The share of Zr replaced by Ti at which the Debye temperature of ZrC (rock salt) attains 724.4 K, to within 10.0 K, is to be determined. For this purpose, calculations are carried out with PET-OMAD-S using UPET 0.3.1. The settings open to calculation are restricted to 0, 25, 50, 75 and 100 %.

The starting point is 75 %, for which 764.7 K is found. This exceeds the target, but one run alone does not reveal how the value responds to the setting. A second run at 100 % gives 862.4 K.

The value moved away from the target. A run on the other side, at 50 %, follows and yields 724.6 K. Since this falls within the tolerance, the search is complete, three runs having been made.